Looking through crystals that contain barium for a crystal of the right Young's modulus

Out of 11 crystals that contain barium, which one has a Young's modulus of 26.7 GPa, to within 5.0 GPa? I calculated the candidates one by one with PET-OMat-S in UPET 0.3.1.

The mean nearest-neighbour distance values below come from earlier calculations, one for each candidate.

```
candidate              mean nearest-neighbour distance (Å)
BaGa3Cu (I4mm)                                        2.74
Ba2NbAlO6 (P4/mmm)                                    2.16
BaZrAl6 (P4/mmm)                                      2.98
BaYSiH (P-6m2)                                        2.63
Ba3Sr3Zn2N6 (P-6)                                     2.27
Ba2MnWO6 (Fm-3m)                                      2.18
BaCa7Zn4S12 (Pm)                                      2.52
BaSrGe (half-Heusler)                                 3.42
BaHfCCl (R3m)                                         2.55
BaSc2Zr (P-6m2)                                       3.22
BaLi2Se2 (I4/mmm)                                     2.76
```

To choose the next candidate, it helps that for crystals that contain barium a larger mean nearest-neighbour distance has mostly gone with a lower Young's modulus in earlier results.

Starting with BaLi2Se2, the calculated Young's modulus is 52.7 GPa. This is too high. Going to a larger mean nearest-neighbour distance leads to BaZrAl6, at 2.98 Å, which gives 96.4 GPa. The result for BaZrAl6 moved away from the target, against the rule of thumb, so the mean nearest-neighbour distance is not the only thing that matters here. Since the result is too high, I moved to a crystal with a larger mean nearest-neighbour distance, namely BaSrGe (3.42 Å), which gives 26.2 GPa. This crystal matches the target within tolerance, which ends the search.